This search looks for the strain along [100] under uniaxial stress that brings the maximum zone-centre phonon frequency without LO shift of SiGe5 (Imm2) to 431.7 cm⁻¹, to within 0.5 cm⁻¹, using Tersoff in LAMMPS. Runs are available at -3, -2, -1 and 0 % and at no other settings.

To begin with, a run at 0 % gives 427.1 cm⁻¹. The search began at the edge of the range, where the result turned out too low. That narrowed the options to settings on one side only, and the following run, with -1 %, gives 428.3 cm⁻¹. On a linear estimate, the target lies at about -3.8 %. The nearest setting that can be used is -3 %, and it gives 436.9 cm⁻¹. A straight line through the last two runs reaches the target at about -1.8 %. The nearest available setting is -2 %, which gives 431.5 cm⁻¹. That falls inside the tolerance, which brings the search to a close.

Here is the full set of runs, in the order in which they were performed.

```
strain (%)	max. phonon at Γ, no LO shift (cm⁻¹)
0	427.1
-1	428.3
-3	436.9
-2	431.5
```